### Search among germanium-doped crystals for a given substitution energy

The question is which of 9 germanium-doped crystals has a substitution energy of 1.47 eV, within 0.07 eV. I calculate the substitution energy with r2SCAN in the unnamed plane-wave code, one candidate at a time.

Earlier calculations give the change in volume per atom for each candidate, as follows.

\begin{tabular}{lrrr}
\hline
candidate & crystal structure & defect & change in volume (\%) \\
\hline
CdSiAs2 & I-42d & Ge-doped, cell of 32 atoms & 0.290 \\
TiNb2MoSi8 & C222 & Ge-doped, cell of 24 atoms & 0.795 \\
InGaZnO4 & R3m & Ge-doped, cell of 28 atoms & 1.194 \\
AuSnSb & P2\_13 & Ge-doped, cell of 24 atoms & -1.185 \\
Ti2CuSb3 & P-4m2 & Ge-doped, cell of 24 atoms & -0.860 \\
AlPt3 & Cu3Au type & Ge-doped, cell of 32 atoms & 0.362 \\
Sc3InN & Pm-3m & Ge-doped, cell of 35 atoms & -1.067 \\
BaTiO3 & R3m & Ge-doped, cell of 35 atoms & 6.496 \\
CdSnO3 & Pnma & Ge-doped, cell of 40 atoms & -1.862 \\
\hline
\end{tabular}

Among germanium-doped crystals, a larger change in volume per atom has mostly gone with a higher substitution energy in earlier results, so I chose the next candidate on that basis.

The first calculation, for Ge-doped BaTiO3, gives a substitution energy of 9.69 eV.

Since the result is above the target, I picked a crystal with a smaller change in volume per atom: Ge-doped Ti2CuSb3, at −0.860 %. It gives 0.55 eV.

A straight line through the last two points gives a target change in volume per atom of roughly −0.120 %. Among those left, Ge-doped CdSiAs2 is closest at 0.290 %, and its result is 1.34 eV.

The straight line through the last two results meets the target near a change in volume per atom of 0.479 %, so I ran Ge-doped AlPt3, whose change in volume per atom of 0.362 % is the closest left. It gives 1.80 eV.

I am closing this search without a match after four runs. To reach 1.47 eV, the results and the search rule put the required change in volume per atom between 0.290 % and 0.362 %, and I have no untried candidate in that interval. The nearest result came from Ge-doped CdSiAs2, with 1.34 eV.